### Tuning the density of HfWO5 (Pm) by strain along [001] under uniaxial stress

The study seeks the strain along [001] under uniaxial stress at which HfWO5 (Pm) has a density of 7.649 g/cm³, within 0.009 g/cm³. We run PET-OMAD-S in UPET 0.3.1 to find it. Runs are available at -1.2, 0, +1.2 and +2.4 % and at no other setting.

The first run, at 0 %, gives 7.706 g/cm³. With the value too high, the study turns to the side that the physics favours, because stretching a crystal usually lowers its density. It runs +1.2 % and obtains 7.648 g/cm³. With this the search reaches 7.649 g/cm³ within the tolerance and stops.